Which of 15 crystals of space group C2/m has a band gap of 1.431 eV, within 0.200 eV? Calculations with r2SCAN in VASP are run for one candidate at a time. The crystal structures were relaxed beforehand with PBEsol. The mean atomic mass of each candidate needs no new calculation. It is given in the table below.

```
candidate,mean atomic mass (u)
Zn2CdGeSn2O8,48.7
NaLiS2,23.5
AgBiO2,87.2
TaAlO4,45.3
Al3Pt,69.0
Sr2NbRuO6,46.5
Nb2W3,147.5
ZrHfTi4N6,45.4
MoSiGe,65.6
YSc2Al3N6,28.7
ZrHfMo4O16,41.3
NaCrO2,26.7
Ta2NbC3,81.8
Y2Si2O7,31.5
Ti3SiSe8,67.0
```

Among crystals of space group C2/m, a higher mean atomic mass mostly goes with a smaller value of the band gap, according to earlier results. The search uses this relation.

Y2Si2O7 is calculated first. The result is 5.492 eV. Since the result is too high, a candidate with a higher mean atomic mass is chosen. AgBiO2 has a mean atomic mass of 87.2 u and gives 1.446 eV. This is the crystal that was looked for. No further candidate needs to be examined.